Among 12 crystals that contain aluminium, the aim was a c-axis phonon-limited hole mobility at 300 K of 70.6 cm²/(V s) to within 9.0 cm²/(V s). Each candidate was calculated in turn with PBEsol in Quantum ESPRESSO. Mobilities combine HSE06 bands (VASP) with GGA electron–phonon couplings (Quantum ESPRESSO). Each candidate's band gap, taken from earlier calculations, is given in the table.

```
candidate,structure,band gap (eV)
ScAlN2,P4/mmm,0.6
AlBAs2,R3m,0.3
AlB2N3,I-4m2,3.0
Al2AsP,P3m1,1.6
ScAl2GaN4,R3m,1.3
MgAl2C2,P-3m1,1.7
AlP,wurtzite,1.8
ScAl2GaN4,R-3m,1.2
ScAl2InN4,R-3m,1.5
Al2SbP,P-4m2,0.5
Al2GaN3,P3m1,2.9
GaAl3N4,I-42m,3.3
```

In earlier results for crystals that contain aluminium, the c-axis phonon-limited hole mobility at 300 K was mostly lower when the band gap was larger. The candidates were chosen with this in mind. The search began with ScAl2InN4, at 201.1 cm²/(V s). To bring the value down, we picked Al2GaN3, with a larger band gap of 2.9 eV, and obtained 2.4 cm²/(V s). The value fell short of the target, so we moved to a smaller band gap and took AlP (1.8 eV), which gave 78.1 cm²/(V s). This crystal was the one sought, which ended the search.